## SiC (Pmma): finding the pressure that gives a chosen volume per atom

Which pressure brings the volume per atom of SiC (Pmma) to 10.51 Å³, within 0.03 Å³? Calculations with r2SCAN, carried out in VASP, settle this. Only the settings 0, 2, 4 and 8 GPa can be computed.

A first calculation at 8 GPa gives 10.08 Å³. At this stage the value is too low. Because pressure lowers the volume per atom, the search moves to 4 GPa. The result is 10.42 Å³. The last step went the right way but not far enough. The next run, further on at 2 GPa, gives 10.52 Å³. This meets the target of 10.51 Å³ within the tolerance. The search stops after three runs. Interpolation puts the setting for exactly 10.51 Å³ at about 2.20 GPa.